The biaxial strain in the (001) plane is sought at which the mean nearest-neighbour distance of GaAlP2 (P-4m2) comes to 2.3770 Å, to within 0.0020 Å. Runs use PBEsol with Quantum ESPRESSO. The answer is limited to the computed settings, which are -2, -1, 0, +1 and +2 %.

The search begins at 0 % with a result of 2.3606 Å.

The last result is too low. As stretching a crystal usually moves its atoms apart, the next candidate is +2 %, whose run gives 2.3763 Å.

The result lies within the tolerance, and the search stops here.